# Selecting one of the crystals that contain scandium by its minimum direct gap

Among 8 crystals that contain scandium, I looked for one with a minimum direct gap of 0.872 eV (within 0.020 eV), calculating candidates one by one with LDA in PySCF. The geometries used here come from an earlier relaxation with r2SCAN+rVV10. Each candidate's mean atomic mass, which was available beforehand, is given below.

| candidate | structure | mean atomic mass (u) |
|---|---|---|
| ScPbPBr2 | P-6m2 | 88.59 |
| ScGeBi3Te7 | P3m1 | 136.48 |
| ScPbAsBr2 | P-6m2 | 97.38 |
| ScNbPb2O6 | Pmm2 | 64.83 |
| ScPbSbBr2 | P-6m2 | 106.74 |
| ScGeBi3Se7 | P3m1 | 108.11 |
| ScGeBi3S7 | P3m1 | 80.75 |
| ScGe2SbTe5 | P3m1 | 105.55 |

For crystals that contain scandium, previous results indicate that the mean atomic mass and the minimum direct gap tend to move in opposite directions: where the mean atomic mass is higher, the minimum direct gap is mostly smaller. This informs the order of candidates. Starting with ScGeBi3Te7, the result is 0.792 eV. Since the result is below the target, I chose a crystal with a lower mean atomic mass, namely ScGeBi3Se7 (108.11 u), which gave 0.631 eV. Contrary to the expected trend, ScGeBi3Se7 took the result further from the target. The mean atomic mass alone does not decide the outcome. Since the result is below the target, I chose a crystal with a lower mean atomic mass, namely ScPbAsBr2 (97.38 u), which gave 0.859 eV. This is the crystal in question, and the search ends after three runs.